NiCu8Sb3 (I-4m2): finding the strain along [001] under uniaxial stress that gives a chosen transverse strain

We seek the strain along [001] under uniaxial stress at which the transverse strain of NiCu8Sb3 (I-4m2) comes to -0.38 %, within 0.03 %. Each run is a calculation with PET-MAD-S 1.6 in UPET 0.3.1. The settings open to calculation are -1, -0.5, +0.5 and +1 %.

The search starts at +0.5 %, where the value is -0.20 %. The current value is too high. Since a crystal that is stretched in one direction usually shrinks across it, the setting should move accordingly. The next run uses +1 %. Its value is -0.36 %. The tolerance is satisfied. The search therefore ends.